Finding the biaxial strain in the (100) plane that gives FeCoNi2 (Pmm2) the wanted in-plane stress

This page tracks a search: what biaxial strain in the (100) plane brings the in-plane stress of FeCoNi2 (Pmm2) to 3.4 GPa, to within 0.4 GPa? The calculations use MACE-MPA-0 in MACE. Only -2.4, -1.2, +1.2 and +2.4 % are available as settings for the runs.

Our first run uses +2.4 % and returns 4.8 GPa. The current value is too high. Physics tells us that more stretching needs more tensile stress. On that basis we pick +1.2 % next and get 2.6 GPa. We find no setting that hits 3.4 GPa. The results for +1.2 % and +2.4 % sit on either side of it, both outside the tolerance. Of the two, +1.2 % is closer, with 2.6 GPa. A straight line through both results crosses 3.4 GPa near +1.6 %.